# Tuning the volume per atom of GeC (zinc blende) by strain along [111] under uniaxial stress

The question considered here is the strain along [111] under uniaxial stress at which GeC (zinc blende) attains a volume per atom of 12.583 Å³, with a tolerance of 0.020 Å³. Calculations with PBE, carried out in the unnamed code, are used to answer it. Calculations are available only at 0, +1.2, +2.4 and +3.6 %.

Starting at 0 %, the calculation gives 12.224 Å³. Because stretching a crystal usually gives it more volume, a value that is too low points to +2.4 % as the next setting. This run gives 12.463 Å³.

A linear estimate from the last two runs places the target at about +3.6 %. The run is made at +3.6 %, the nearest available setting, and gives 12.586 Å³. The value is thus close enough to the target of 12.583 Å³, and the search concludes.